Among 10 crystals of space group I4/mmm, one is sought whose density of states near the Fermi level is 0.16 states/eV per atom within 0.02 states/eV per atom. Calculations with revPBE in GPAW are run on one candidate after another.

For reference, the table below gives the volume per atom of the candidates, taken from earlier calculations.

```
candidate,volume per atom (Å³)
CoPt2Si6,15.331
Hf2Pd,19.960
CoNi2Si6,13.355
TiW2,16.316
MoGe2,15.529
Co2PtSi6,14.157
W2Mo,16.133
HfCo2Si2,13.650
In,28.140
Sn,28.485
```

Earlier results for crystals of space group I4/mmm show that those with a larger volume per atom mostly have a higher density of states near the Fermi level. We use this to choose the next candidate.

Candidate one is HfCo2Si2, which gives 0.54 states/eV per atom.

That is too high, so next is a crystal with a smaller volume per atom. This is CoNi2Si6, at 13.355 Å³, and it gives 0.17 states/eV per atom.

This is the crystal we were looking for, so the search stops here.